### Screening germanium-doped crystals for a chosen value of the substitution energy

We have 14 germanium-doped crystals and want one with a substitution energy of 4.4 eV, give or take 0.2 eV. The substitution energy is obtained from PBEsol calculations in the unnamed plane-wave code, for one candidate after another. The distance to the site's neighbours of each candidate is known from earlier calculations and is listed below.

```
candidate	crystal structure	defect	mean distance to neighbours (Å)
InP	rock salt	Ge-doped, cell of 32 atoms	2.8269
Nb2C	CdI2 type	Ge-doped, cell of 27 atoms	2.3943
B	R-3m	Ge-doped, cell of 48 atoms	2.0105
AlB2	P6/mmm	Ge-doped, cell of 24 atoms	2.4501
V2GaC	P6_3/mmc	Ge-doped, cell of 32 atoms	2.7766
KInP2S7	C2	Ge-doped, cell of 33 atoms	2.2286
TaNb3Al12	P2/m	Ge-doped, cell of 32 atoms	2.8161
Ir	fcc	Ge-doped, cell of 27 atoms	2.7043
MoN	P6_3/mmc	Ge-doped, cell of 32 atoms	2.3141
Al2O3	C2/m	Ge-doped, cell of 60 atoms	1.8861
Pd	fcc	Ge-doped, cell of 27 atoms	2.7162
Cu3AsS4	I-42m	Ge-doped, cell of 32 atoms	2.2587
GaInSb2	R3m	Ge-doped, cell of 32 atoms	2.7061
Fe	bcc	Ge-doped, cell of 32 atoms	2.4564
```

Earlier results for germanium-doped crystals show that those with a larger distance to the site's neighbours mostly have a lower substitution energy. This guides the choice of the next candidate.

Our first choice is Ge-doped MoN. Its substitution energy is 3.1 eV. Since this falls short, we choose a candidate with a smaller distance to the site's neighbours, namely Ge-doped KInP2S7 (2.2286 Å). Its result is 0.9 eV. The result for Ge-doped KInP2S7 moved away from the target, against the rule of thumb, so the distance to the site's neighbours is evidently not all that counts. We continue the search. To bring the value up, we pick Ge-doped Al2O3, whose distance to the site's neighbours of 1.8861 Å is smaller. This yields 5.6 eV. A straight line through the last two results puts the target at a distance to the site's neighbours of about 1.9735 Å. Of the candidates left, Ge-doped B comes nearest (2.0105 Å), and it gives 4.3 eV. Since the result lies within the tolerance, this is the crystal sought and no further candidates need checking.